The aim is to find the thickness of a film with (10-10) faces at which the minimum direct gap of AlN (wurtzite) reaches 2.972 eV, to within 0.010 eV. This is answered with LDA calculations in GPAW. It should be borne in mind that the workflow permits runs at 5.4, 10.7, 16.1 and 21.4 Å alone.

The search begins at 16.1 Å, where the value is 2.942 eV. That is too low, but which way to go is not yet known from one run. A trial at 5.4 Å gives 2.702 eV.

That moved away from the target, so the search turns round to 21.4 Å, giving 2.974 eV. With this the target of 2.972 eV is met to within tolerance, and no further runs are needed.